**Adjusting pressure to reach a target density in BaTiO3 (R3m)**

The question is at which pressure the density of BaTiO3 (R3m) reaches 6.25 g/cm³, within 0.03 g/cm³. We answer it with PBEsol calculations in GPAW 26.7.0. For this question, the choice is limited to 0, 4, 8 and 16 GPa, since those are the only settings at which runs are possible.

At 16 GPa, the result is 6.61 g/cm³. At this point the result is too high. It is known that pressure raises the density. Following that, the next run uses 4 GPa, and the value there is 6.23 g/cm³. This is acceptably close to the target of 6.25 g/cm³, so the search is complete.